**Determination of the pressure at which Th5Sb3 (P6_3/mcm) attains a target mean nearest-neighbour distance**

Target: a mean nearest-neighbour distance of 3.081 Å (tolerance 0.005 Å) for Th5Sb3 (P6_3/mcm), adjusted through the pressure. Method: PET-MAD-S 1.6, UPET. Calculations are available only at 0, 2, 4 and 8 GPa.

The search starts at 4 GPa, with a result of 3.136 Å. Because pressure usually brings the atoms closer together and the present value is too high, setting 8 GPa was taken next. It gave 3.081 Å. This meets the target within the tolerance, so the search terminates.